We want to find the biaxial strain in the (100) plane at which Sr2ZrRuO6 (I4/m) attains a volume per atom of 13.02 Å³, to within 0.02 Å³. This is done with a series of calculations using PBE in Quantum ESPRESSO 7.5. The settings available for the runs are limited to -2.4, -1.6, -0.8 and 0 %.

The first run, at 0 %, gives 13.26 Å³.
The result up to this point is too high. It is known that stretching a crystal usually gives it more volume, so the setting has to be shifted accordingly, and with -1.6 % the calculation gives 13.02 Å³.
That is within the tolerance around the target of 13.02 Å³, which brings the search to an end.